Calculations with SevenNet-l3i5 in SevenNet are used to find, among 12 crystals with the Heusler structure that contain cobalt, one whose volume per atom is 11.965 Å³ within 0.080 Å³. Candidates are taken one at a time.

The mean atomic mass of each candidate is already known and is listed below.

```
candidate	mean atomic mass (u)
Al2CoRu	53.49
Co2PdGe	74.23
VAlCo2	48.95
MnAlCo2	49.95
CoCu2Ru	71.77
MnCo2Sb	73.64
Co2WSi	82.45
GaFe2Co	60.09
Co2MoSi	60.48
FeCo2Si	50.45
CoAg2Ru	93.94
AlFeCo2	50.17
```

Previous work on crystals with the Heusler structure that contain cobalt shows that a higher mean atomic mass usually goes with a larger volume per atom. Within crystals with the Heusler structure that contain cobalt, this serves as a guide when choosing which candidate to calculate.

1. The first calculation, for Co2MoSi, yields 12.272 Å³.
2. The result is above the target, which points to a crystal with a lower mean atomic mass. Al2CoRu, whose mean atomic mass is 53.49 u, gives 12.661 Å³.
3. With Al2CoRu the result moves the wrong way, so the mean atomic mass is only a rough guide. The search continues from here. Since the result exceeds the target, VAlCo2 is chosen next for its lower mean atomic mass of 48.95 u. Its value is 11.920 Å³.

Being within the tolerance, this crystal satisfies the search, and no further candidates are examined.